Using r2SCAN in the unnamed code, we calculate the mean nearest-neighbour distance of candidates from a set of 15 crystals that contain antimony, one at a time, until one lies within 0.03 Å of 2.59 Å. We already know the mean atomic mass of all candidates. Here it is:

<table>
<tr><th>candidate</th><th>structure</th><th>mean atomic mass (u)</th></tr>
<tr><td>SrSbO3</td><td>cubic perovskite</td><td>51</td></tr>
<tr><td>Na2SrCdSb2</td><td>Pmc2_1</td><td>82</td></tr>
<tr><td>Ga4Sb2AsP</td><td>Pm</td><td>79</td></tr>
<tr><td>Ga3SbP2</td><td>P3m1</td><td>65</td></tr>
<tr><td>AlSbO3</td><td>R3m</td><td>39</td></tr>
<tr><td>AlGa2InSbAs3</td><td>Cm</td><td>78</td></tr>
<tr><td>In2SbN</td><td>R3m</td><td>91</td></tr>
<tr><td>In2Au2PdSb</td><td>R3m</td><td>142</td></tr>
<tr><td>CuSnSb</td><td>Pmn2_1</td><td>101</td></tr>
<tr><td>Sb2SeO2</td><td>I4/mmm</td><td>71</td></tr>
<tr><td>V2Fe2BiSb</td><td>P-4m2</td><td>91</td></tr>
<tr><td>Ga2SbP</td><td>R3m</td><td>73</td></tr>
<tr><td>La4Pt4BiSb3</td><td>P-43m</td><td>159</td></tr>
<tr><td>InBSbP</td><td>R3m</td><td>70</td></tr>
<tr><td>Al5In3Sb4As4</td><td>Cm</td><td>79</td></tr>
</table>

For crystals that contain antimony, earlier results suggest that the mean atomic mass and the mean nearest-neighbour distance rise together: a higher mean atomic mass mostly means a larger mean nearest-neighbour distance. The choice of candidate follows this rule.

The first candidate is La4Pt4BiSb3, and its mean nearest-neighbour distance comes out as 2.95 Å. To bring the result down, we choose CuSnSb, whose mean atomic mass of 101 u is lower. Its result is 2.59 Å. Its value is close enough to 2.59 Å, which makes it the crystal we wanted. The search took two runs.